Target: a volume per atom of 12.757 Å³ for BaSrTi2O6 (Amm2), within 0.020 Å³. Parameter: biaxial strain in the (010) plane. Method: CHGNet 0.3.0+D3(BJ) in the chgnet package. Runs are limited to -1, -0.5, 0, +0.5 and +1 %.

The search starts at 0 %, with a result of 12.571 Å³.

Given that the present value is too low and that stretching a crystal usually gives it more volume, the appropriate next setting is +1 %. It gives 12.758 Å³.

The result is within the tolerance, so no further runs are needed. Total: two runs.

For exactly 12.757 Å³, interpolation between the runs gives a setting of about +0.995 %.